Matching a required minimum direct gap within a set of crystals of space group Fm-3m

Using PBEsol in VASP, the minimum direct gap is calculated for one candidate after another, in order to find which of 9 crystals of space group Fm-3m reaches 1.3 eV within 0.2 eV.

For each candidate, the formation energy has already been calculated. The values are as follows.

```
candidate   formation energy (eV/atom)
Ca2LaNbO6                        -2.83
Cs2NaScF6                        -3.34
Ba2BiPO6                         -2.28
Ba2TaBiSe6                       -0.99
Ba2LaTaO6                        -3.18
TaAlPb2O6                        -2.32
CdAg6Cl8                         -0.56
Sr2HfTiO6                        -3.38
NaPF6                            -2.78
```

Among crystals of space group Fm-3m, the minimum direct gap has in earlier results mostly fallen as the formation energy rises, and the search is guided accordingly.

1. The first candidate is Ba2LaTaO6, whose minimum direct gap comes out as 3.5 eV.
2. The result lies above the target. The next choice is therefore Ba2BiPO6, whose formation energy of -2.28 eV/atom is higher. Its result is 3.0 eV.
3. As the value exceeds the target, the next candidate should have a higher formation energy. This is Ba2TaBiSe6, at -0.99 eV/atom, which gives 0.5 eV.

Since the required formation energy should lie between -2.28 eV/atom and -0.99 eV/atom, as the results and the guiding rule indicate, and since no untried candidate has a formation energy in that interval, the search closes without a result. The closest value found was Ba2TaBiSe6's, 0.5 eV.